This search targets a density of 9.15 g/cm³ (within 0.01 g/cm³) for Hf4Al6CuAu (C2/m) by varying the biaxial strain in the (001) plane. All runs use PET-OMat-S in UPET. The settings available to me were -0.5, 0, +0.5 and +1 %, and I have no results in between.

A first calculation at 0 % results in 9.22 g/cm³. At this point my result was too high. It is known that stretching a crystal usually lowers its density, so the next setting I chose was +0.5 %, and it yielded 9.15 g/cm³. This is close enough to 9.15 g/cm³ to meet the tolerance, and I stopped there.